This part searches for a value of the biaxial strain in its plane that brings the effective electron mass of ZrSeS (single layer) to 0.47 mₑ. Results within 0.01 mₑ count as a match. The method is PBEsol, and the program is GPAW. Runs are possible only at the following settings: 0, +1, +2 and +3 %.

A first run is made at 0 %. It gives 0.39 mₑ. The first result, taken at the outermost setting, was under the target. The search can only move one way from there, so +2 % followed, giving 0.47 mₑ. The result matches 0.47 mₑ within the tolerance. So the search stops after two runs.